## Selection by change in volume per atom within a set of bismuth-doped crystals

Among 11 bismuth-doped crystals, the crystal with a change in volume per atom of 1.6 %, within 0.1 %, was searched for by calculating candidates individually with PBE+D3(BJ) in VASP. The table below gives the distance to the site's neighbours of every candidate as known from previous calculations.

| candidate | crystal structure | defect | mean distance to neighbours (Å) |
|---|---|---|---|
| NbWSe4 | P-6m2 | Bi-doped, cell of 24 atoms | 2.7834 |
| SnPb2I6 | P3m1 | Bi-doped, cell of 36 atoms | 3.1882 |
| GaIn3Se2S2 | R3m | Bi-doped, cell of 32 atoms | 2.9194 |
| W2SeS3 | Pmm2 | Bi-doped, cell of 24 atoms | 2.8741 |
| Sn3Se4S2 | P3m1 | Bi-doped, cell of 36 atoms | 2.7863 |
| Mo4TeSeS6 | Pm | Bi-doped, cell of 24 atoms | 2.8665 |
| In4Te2SeS | P3m1 | Bi-doped, −1% biaxial strain in the (0001) plane, cell of 32 atoms | 2.9331 |
| ZrHfSnSe6 | P3m1 | Bi-doped, cell of 36 atoms | 3.0378 |
| ZrS2 | CdI2 type | Bi-doped, cell of 27 atoms | 2.7471 |
| Sn2SeS3 | P3m1 | Bi-doped, cell of 24 atoms | 3.0716 |
| TiMoSe2S2 | P3m1 | Bi-doped, cell of 36 atoms | 2.8823 |

For bismuth-doped crystals, previous calculations indicate that those with a larger distance to the site's neighbours mostly have a smaller change in volume per atom, and the next candidate was chosen on this basis.

The search started with Bi-doped NbWSe4, yielding 4.9 %. Since the value was too high, Bi-doped Sn2SeS3 was calculated next, its distance to the site's neighbours of 3.0716 Å being larger. The result was 1.1 %. Linear estimation from the two most recent results points to a distance to the site's neighbours of about 3.0337 Å. Among the remaining crystals, Bi-doped ZrHfSnSe6, with 3.0378 Å, is closest and gave 0.5 %. Against expectation, Bi-doped ZrHfSnSe6 took the value further from the target. The distance to the site's neighbours therefore does not determine the outcome on its own, and the search proceeded. To raise the value, a candidate with a smaller distance to the site's neighbours was selected. Bi-doped GaIn3Se2S2, with 2.9194 Å, gave 1.6 %. As the value lies within the tolerance, this is the crystal sought, found after four runs.